Here the goal is a formation energy of −0.49 eV/atom, to within 0.09 eV/atom, among 11 crystals that contain lead. I did the calculations one by one with SevenNet-l3i5 in SevenNet. The table below gives the known mean atomic mass of each candidate.

| candidate | structure | mean atomic mass (u) |
|---|---|---|
| ZrRuPb2O6 | Amm2 | 70 |
| Pd4GePb | P-6m2 | 118 |
| La2SnPbO6 | R-3 | 70 |
| SrZr2PbO6 | I-42m | 57 |
| CdFeCoPb | P4mm | 109 |
| CaTi2PbSeO5 | Amm2 | 50 |
| RuPbO4 | Cmmm | 62 |
| HfTiPb2O6 | Pmm2 | 74 |
| SnPb3S4 | Cmmm | 109 |
| Pb2SeS | R-3m | 131 |
| ErZnPb | half-Heusler | 147 |

Among crystals that contain lead, a higher mean atomic mass has mostly gone with a higher formation energy in earlier results. I relied on that when picking candidates.

For HfTiPb2O6, my first candidate, the formation energy is −2.44 eV/atom. The value is too low, so Pb2SeS is tried next for its higher mean atomic mass of 131 u. It gives −0.55 eV/atom. This is the one, and the search ends here.